Target: a band gap of 1.277 eV, with a tolerance of 0.100 eV, from a pool of 12 films that contain magnesium. We calculate candidates one by one with r2SCAN in VASP.

Here is the mean nearest-neighbour distance of each candidate, as found in earlier calculations.

| candidate | crystal structure | film | mean nearest-neighbour distance (Å) |
|---|---|---|---|
| MgTiO3(001) | C2/m | 6.4 Å | 1.9081 |
| Mg2Ge(111) | antifluorite | 11.0 Å | 2.7159 |
| MgZnSeS(11-20) | R3m | 6.0 Å | 2.3514 |
| MgGeN2(11-20) | R3m | 9.6 Å | 1.8530 |
| MgPb2Te2Se(110) | I4mm | 6.3 Å | 2.8286 |
| Mg2Ge3O8(100) | C2/m | 9.7 Å | 1.8833 |
| NaMgF3(001) | Pnma | 5.3 Å | 1.9851 |
| MgZnO2(11-20) | P3m1 | 4.9 Å | 1.9061 |
| MgSe(001) | rock salt | 13.6 Å | 2.6839 |
| CaMg2Sb2(10-11) | P-3m1 | 10.6 Å | 2.8593 |
| KMgBi(100) | P4/nmm | 9.7 Å | 3.1144 |
| Mg3P2(111) | Pn-3m | 7.0 Å | 2.5051 |

The choice follows a trend seen for films that contain magnesium. Earlier results show that a larger mean nearest-neighbour distance mostly comes with a smaller band gap. First up is NaMgF3(001), which gives 6.553 eV. Above the target, so a larger mean nearest-neighbour distance is next: KMgBi(100) with 3.1144 Å. Result: 0.897 eV. Below the target, so a smaller mean nearest-neighbour distance is next: CaMg2Sb2(10-11) with 2.8593 Å. Result: 1.265 eV. This is the crystal we were after, found after three runs.